In this exercise, the elastic constant C11 of 10 crystals that contain scandium is calculated one at a time with r2SCAN in the unnamed code until one comes within 10 GPa of 395 GPa. Before starting, look at the volume per atom of the candidates, which earlier calculations provide:

| candidate | structure | volume per atom (Å³) |
|---|---|---|
| YSc2InAs4 | I4/mmm | 22.48 |
| ScGaCu2O4 | P-3m1 | 11.81 |
| Sc2AlN3 | P4/mmm | 10.49 |
| Sc3AlN4 | R-3m | 10.60 |
| ScInCu2O4 | P-3m1 | 13.18 |
| ScAlGa2O6 | R3 | 9.80 |
| ScSb | rock salt | 25.45 |
| ScAlCu2O4 | P-3m1 | 11.31 |
| YSc2N3 | P-3m1 | 12.45 |
| ScAl2InN4 | P3m1 | 12.66 |

Earlier results for crystals that contain scandium show that those with a larger volume per atom mostly have a lower elastic constant C11, and this guides the choice.

First, ScInCu2O4 is calculated, giving 206 GPa. That is too low, so the next candidate should have a smaller volume per atom: ScAlGa2O6, with 9.80 Å³. It gives 394 GPa. Here the search ends, since this is the crystal we wanted.